### Screening crystals of three elements for a target density

The aim is to find which of 15 crystals of three elements has a density of 2.693 g/cm³, within 0.200 g/cm³. The density is calculated with PBE in the unnamed plane-wave code, one candidate at a time.

The mean atomic mass is already known for each candidate and is listed in the following table.

```
candidate         structure  mean atomic mass (u)
AlNi2O4              spinel                 29.77
CaAg4Sb2               R-3m                102.15
TaSi5C6                  Pm                 32.79
Cu3PtSn4               P2/m                107.57
AlBiO3     cubic perovskite                 56.79
Mn2Fe2Ni               Fmm2                 56.05
TaNb2Bi3                 Cm                165.62
LiScTa             P6_3/mmc                 77.62
TiNbSi4                F222                 42.19
BaTiN2                P-6m2                 53.30
ScBS3                  R-3c                 30.39
WSO6                   P4mm                 38.99
Al3AsP2                P3m1                 36.30
CrAgTe2                 R3m                103.77
PbBrCl              P-42_1m                107.52
```

Among crystals of three elements, a higher mean atomic mass has mostly gone together with a higher density in earlier results, and the search uses this as a guide.

We begin with Mn2Fe2Ni, for which the calculation gives 8.262 g/cm³. Since the last result is too high, ScBS3 is chosen next for its lower mean atomic mass of 30.39 u. The calculation gives 2.593 g/cm³. The result falls within the tolerance, so this crystal is the one sought, found after two runs.